## Search among crystals that contain zinc for a set effective hole mass

There are 8 crystals that contain zinc. We need one with an effective hole mass of 0.631 mₑ within 0.020 mₑ. Each candidate is run separately with HSE06 in VASP 6.6.1.

The table lists the minimum direct gap for each candidate, from earlier calculations.

<table>
<tr><th>candidate</th><th>structure</th><th>minimum direct gap (eV)</th></tr>
<tr><td>ZnS</td><td>zinc blende</td><td>3.30</td></tr>
<tr><td>ZnTe</td><td>wurtzite</td><td>2.19</td></tr>
<tr><td>Mg2ZnCdO4</td><td>P3m1</td><td>2.27</td></tr>
<tr><td>ZnAl4As4Se</td><td>R3m</td><td>2.46</td></tr>
<tr><td>ZnSiSbP</td><td>I2_12_12_1</td><td>1.11</td></tr>
<tr><td>ZnAlPS</td><td>R3m</td><td>3.09</td></tr>
<tr><td>ZnSiN2</td><td>R-3m</td><td>4.38</td></tr>
<tr><td>Zn4SiSn3P8</td><td>C2</td><td>2.08</td></tr>
</table>

In earlier results for crystals that contain zinc, minimum direct gap and effective hole mass mostly rise together. A larger minimum direct gap points to a larger effective hole mass. The next candidate is picked on that basis.

First candidate: ZnTe. Its effective hole mass is 0.289 mₑ. Below target. Next candidate: ZnS, whose minimum direct gap is larger at 3.30 eV. Result: 0.398 mₑ. Too low. Next is a crystal with a larger minimum direct gap: ZnSiN2, at 4.38 eV. It gives 0.631 mₑ. This is the crystal in question, and the search is done.